**Screening crystals of space group I2_12_12_1 that contain nitrogen for a target density**

Question: which of 10 crystals of space group I2_12_12_1 that contain nitrogen has a density of 3.066 g/cm³, within 0.200 g/cm³? The density is calculated with PBEsol in VASP 6.6.1, one candidate at a time. Already known for all candidates is the mean atomic mass:

| candidate | mean atomic mass (u) |
|---|---|
| ZrSiGeN4 | 35.4 |
| AlBPN | 20.7 |
| LaZrNO2 | 55.2 |
| SbNO | 50.6 |
| LaTiNO2 | 46.6 |
| LaHfNO2 | 72.7 |
| MgZnC2N4 | 21.2 |
| AlCuBrN | 46.1 |
| PNO | 20.3 |
| GaInAsN | 68.4 |

The choice is guided by earlier results for crystals of space group I2_12_12_1 that contain nitrogen: a higher mean atomic mass has mostly come with a higher density.

1. First candidate: ZrSiGeN4, with a density of 5.313 g/cm³.
2. To come down, the next choice is AlBPN, whose mean atomic mass of 20.7 u is lower. It gives 3.078 g/cm³.

With this result the search has found its crystal, after two runs.